## Tuning the density of ZnS (P6_3mc) by strain along [0001] under uniaxial stress

For ZnS (P6_3mc), the strain along [0001] under uniaxial stress is adjusted until the density comes to 4.11 g/cm³, within 0.01 g/cm³. The density is calculated with PET-OMAD-S in UPET. Runs are available only at 0, +1.5, +3 and +4.5 %.

The search starts at 0 %. The result is 4.21 g/cm³. The last result was too high. The next setting was chosen on the side indicated by a known effect. That effect is that stretching a crystal usually lowers its density. With +1.5 %, the value is 4.18 g/cm³. A straight line through the last two runs reaches the target at about +5.0 %. The nearest available setting is +4.5 %. It gives 4.11 g/cm³. The search finished after three runs. The last result is within the tolerance.

All runs are listed below in the order they were made.

| strain (%) | density (g/cm³) |
|---|---|
| 0 | 4.21 |
| 1.5 | 4.18 |
| 4.5 | 4.11 |